For GaAs (zinc blende), I searched for the biaxial strain in the plane normal to [111] that gives a volume per atom of 24.35 Å³ within 0.06 Å³, using calculations with PBE in the unnamed code. I could only run the calculations at -2.5, -1.67, -1.25, -0.83, -0.42, 0, +1.67, +2.08 and +2.5 %.

I began with a run at 0 %, which gave 23.71 Å³.

The value so far was too low. Since stretching a crystal usually gives it more volume, I moved to +1.67 %, which gave 24.34 Å³. That is close enough to the target of 24.35 Å³, and the search ended after two runs.